Calculations with PBE in SIESTA are used to find which of 11 films that contain aluminium has an electron affinity of 3.89 eV, within 0.07 eV. They are made for one candidate at a time. The crystal structures had been relaxed beforehand with another method, r2SCAN.

We begin from the band gap of the candidates, available from earlier calculations and listed below.

```
candidate          crystal structure    film  band gap (eV)
AlAs(110)                zinc blende  10.0 Å            0.9
Al2AsP(110)                   Pmn2_1   6.8 Å            1.8
AlIn2SbAs2(010)                 Imm2   8.6 Å            0.8
LaScAl2O6(100)                  Imm2   8.0 Å            3.1
AlGaIn4As6(010)                   Cm  18.9 Å            0.6
Al4GaSb4As(010)                   Cm   8.7 Å            0.9
AlInP2(11-20)                    R3m   6.0 Å            0.7
AlBN2(010)                        Cm   6.7 Å            2.1
AlGaO3(010)                       Cc   8.4 Å            3.1
ScAlO3(11-20)                    R3c   7.6 Å            3.7
AlGa2Sb2As(11-20)               P3m1   6.4 Å            0.2
```

The choice is guided by what earlier results show for films that contain aluminium: a larger band gap usually comes with a smaller electron affinity.

The first candidate is AlGaIn4As6(010), whose electron affinity comes out as 4.11 eV. This is too high, so the next candidate should have a larger band gap: Al4GaSb4As(010), with a band gap of 0.9 eV. It gives 3.86 eV. The result meets the target of 3.89 eV within the tolerance, and this crystal is the one sought.